# Screening point defects in crystals that contain silver for a target substitution energy

To find a substitution energy of 2.573 eV within 0.100 eV among 8 point defects in crystals that contain silver, we calculated the candidates one at a time with r2SCAN+D3(BJ)-ATM in the unnamed plane-wave code.

The distance to the site's neighbours of every candidate is already known from earlier calculations:

| candidate | crystal structure | defect | mean distance to neighbours (Å) |
|---|---|---|---|
| Ga2CuAgTe2Se2 | C2 | Sb-doped, cell of 40 atoms | 2.5911 |
| AlAgS2 | P3m1 | Sc-doped, cell of 36 atoms | 2.5496 |
| CuAgHgSiSe4 | I-4 | Ga-doped, cell of 32 atoms | 2.6062 |
| MgInAg2F7 | Imma | Cd-doped, cell of 44 atoms | 2.2317 |
| In5AgSe4S4 | P-42m | Zn-doped, cell of 28 atoms | 2.4078 |
| Cu2AgPS4 | Pmn2_1 | Sb-doped, cell of 32 atoms | 2.5436 |
| GaAgSe2 | I-42d | Zn-doped, cell of 40 atoms | 2.4316 |
| AlAgO2 | Pna2_1 | S-doped, cell of 32 atoms | 2.2395 |

Among point defects in crystals that contain silver, a larger distance to the site's neighbours has mostly gone with a lower substitution energy in earlier results, and the search uses that as a guide.

The search begins with Zn-doped In5AgSe4S4, at 0.476 eV.

Too low. We move to a smaller distance to the site's neighbours and try Cd-doped MgInAg2F7 (2.2317 Å), which gives 2.546 eV.

That matches the target of 2.573 eV, so the search ends here.